Which of 14 crystals of three elements reaches a formation energy of -1.9355 eV/atom, within 0.1000 eV/atom? We answer this with r2SCAN+D3(BJ)-ATM in the unnamed plane-wave code, calculating one candidate at a time.

Each candidate comes with a known mean atomic mass, listed below.

```
candidate  structure  mean atomic mass (u)
LiAlTe2         Amm2                    72
SrTiO3           R-3                    37
ZrHfO4          Pmmn                    56
Sc4InN5         I4/m                    36
MgZr2O5         Cmcm                    36
KNbO3           C2/m                    36
ZrTa3C4        Pm-3m                    85
ScIn5N6         P31m                    59
Lu2Zr2O7       Fd-3m                    59
AlCuTe2         Amm2                    86
HfSn3O8         C222                    55
MgSnO2        P4/nmm                    44
InCuTe2        I-42d                   108
Na3AuI4         R-3m                    97
```

In earlier results, crystals of three elements whose mean atomic mass is higher mostly show a formation energy that is higher. The choice of candidates relies on this.

First, we calculate LiAlTe2 and obtain -0.5675 eV/atom. Since the value is too high, we move to a lower mean atomic mass and calculate MgSnO2 (44 u), which yields -1.9650 eV/atom. With this result inside the tolerance, the search is complete.